## Screening crystals that contain lutetium by formation energy

Which of 11 crystals that contain lutetium has a formation energy of -1.14 eV/atom, to within 0.10 eV/atom? The formation energy is calculated with PBEsol in GPAW, one candidate at a time.

From earlier calculations, the candidates have the following values of mean nearest-neighbour distance.

| candidate | structure | mean nearest-neighbour distance (Å) |
|---|---|---|
| Sr2LuFeO6 | Fm-3m | 2.07 |
| LuYCl2F4 | I4/mmm | 2.24 |
| Lu2Mg3Sc | P-3m1 | 3.13 |
| LuYSc2O6 | R3 | 2.11 |
| Lu4CdPd | F-43m | 2.91 |
| LuMg3 | Cu3Au type | 3.22 |
| LuAl2BiO6 | P4/mmm | 2.01 |
| Lu2Ti2O7 | Fd-3m | 2.01 |
| LuTi2S4I | P4/mmm | 2.44 |
| Lu3YPt4Sb4 | P-43m | 2.79 |
| LaLuGa2S6 | P4/mmm | 2.51 |

Earlier results for crystals that contain lutetium show that those with a larger mean nearest-neighbour distance mostly have a higher formation energy. This guides the choice here, though the rule is drawn from crystals that contain lutetium only.

First candidate: LuYCl2F4. It gives -3.46 eV/atom. That is too low, so next comes a crystal with a larger mean nearest-neighbour distance: Lu4CdPd, at 2.91 Å. It gives -0.45 eV/atom. A straight line through the two latest results meets the target at a mean nearest-neighbour distance of about 2.76 Å. Lu3YPt4Sb4 (2.79 Å) is the nearest still untried, and it gives -1.19 eV/atom. This crystal is the one sought. The search is complete after three runs.